Screening crystals that contain zinc for a target mean nearest-neighbour distance

Target: a mean nearest-neighbour distance of 2.8315 Å, within 0.0500 Å, among 12 crystals that contain zinc. Calculations run one candidate at a time, with BLYP in SIESTA 5.4.2.

For guidance, the known mean atomic mass of all candidates:

| candidate | structure | mean atomic mass (u) |
|---|---|---|
| MgZn2O3 | P3m1 | 33.8 |
| ZnPbSeS | R3m | 95.9 |
| La2ZnAg | P4/mmm | 112.8 |
| Zn2SO | P-4m2 | 44.7 |
| ZnCu | Pmma | 64.5 |
| MgZnSi2N4 | Pc | 25.2 |
| La2ZnRh | P4/mmm | 111.5 |
| ZnS | P3_121 | 48.7 |
| Ca2ZnPt | Amm2 | 85.2 |
| MgZn | Pmma | 44.8 |
| ZnF2 | fluorite | 34.5 |
| BaZn | CsCl type | 101.4 |

For crystals that contain zinc, earlier calculations found a larger mean nearest-neighbour distance mostly where the mean atomic mass is higher. The next candidate is picked on that basis.

1. The first candidate is BaZn. Its mean nearest-neighbour distance comes out as 3.5193 Å.
2. Since the value is too high, ZnCu is tried next for its lower mean atomic mass of 64.5 u. It gives 2.5934 Å.
3. Since the value is too low, Ca2ZnPt is tried next for its higher mean atomic mass of 85.2 u. It gives 2.8814 Å.

That matches the target of 2.8315 Å within the tolerance. Search done after three runs.